This study identifies, by calculation, the biaxial strain in the (001) plane required for the volume per atom of CdF2 (fluorite) to equal 12.96 Å³ within 0.02 Å³. All runs use PBEsol as implemented in GPAW 26.7.0. The settings considered here are limited to 0, +0.75, +1.5 and +2.25 %.

At +0.75 %, the first run returns 13.07 Å³. The present value is too high. Because stretching a crystal usually gives it more volume, the appropriate next setting is 0 %, and this yields 12.95 Å³. Agreement with 12.96 Å³ is thus achieved within the tolerance, concluding the search after two runs.